The question is which of 10 crystals of two elements has a minimum direct gap of 2.2 eV, within 0.1 eV. The minimum direct gap is calculated one candidate at a time with HSE06 in VASP. The geometries used here come from an earlier relaxation with r2SCAN+rVV10.

The known mean atomic mass of each candidate is given in the following table.

```
candidate  structure  mean atomic mass (u)
PbS           P6_3mc                   120
PbSe          P4/nmm                   143
GaS             R-3m                    51
CS2             Pa-3                    25
GeO           P4/nmm                    44
PbTe          P6_3mc                   167
PbSe          P6_3mc                   143
InF        rock salt                    67
SiC         P6_3/mmc                    20
Te2C            Pbcn                    89
```

Earlier results indicate a rule for crystals of two elements. Those with a higher mean atomic mass mostly show a smaller minimum direct gap. The search relies on this rule. The search begins with PbTe, which gives a minimum direct gap of 0.2 eV. The target is higher than this result. A candidate with a lower mean atomic mass is therefore chosen. Te2C, at 89 u, gives 1.4 eV. A straight line through the last two results puts the target at a mean atomic mass of about 37 u. Of the crystals left, GeO comes nearest with 44 u, and it gives 2.7 eV. The target is estimated at a mean atomic mass of about 61 u by a straight line through the last two points, and InF, with 67 u, is the closest remaining choice. It gives 1.5 eV. From a linear estimate through the last two points, the target lies at a mean atomic mass of about 54 u. GaS, at 51 u, comes closest and returns 2.6 eV. After five runs, the screening stops without a suitable crystal. The wanted mean atomic mass should lie between 51 u and 67 u, given the results and the rule that guided the search. No candidate left to try falls inside this window. The nearest value came from GaS, with 2.6 eV.